Which of 11 crystals of space group P3m1 reaches a transverse speed of sound of 1.8 km/s, within 0.1 km/s? We compute candidates one by one using SevenNet-0 in SevenNet 0.13.0.

The mean atomic mass is already known for every candidate:

| candidate | mean atomic mass (u) |
|---|---|
| YAlO3 | 32.78 |
| Mg4SiGeO8 | 23.28 |
| AlCuTe2 | 86.43 |
| ZrHfSnSe6 | 95.81 |
| NbSi5C6 | 25.45 |
| HfNb2CN2 | 67.39 |
| MgZnCu2O4 | 35.10 |
| In2CO | 64.41 |
| TiNb2Co8W | 74.08 |
| Al6NiCuPt2 | 67.43 |
| AlInB2N4 | 27.43 |

Within crystals of space group P3m1, earlier results show that a higher mean atomic mass mostly means a lower transverse speed of sound. The search relies on this rule for these crystals only. Starting candidate AlInB2N4. Result: 2.8 km/s. The result lies above the target. Next is In2CO, whose mean atomic mass is higher (64.41 u), and it yields 2.4 km/s. Above target, so a higher mean atomic mass is next: TiNb2Co8W (74.08 u) gives 2.2 km/s. The linear estimate from the last two results points to a mean atomic mass near 93.42 u. The closest remaining candidate is ZrHfSnSe6, at 95.81 u. Result: 1.6 km/s. Linear estimate: a mean atomic mass of about 88.57 u. Nearest remaining candidate: AlCuTe2 (86.43 u). Result: 1.7 km/s. This crystal fits 1.8 km/s, so the search closes after five runs.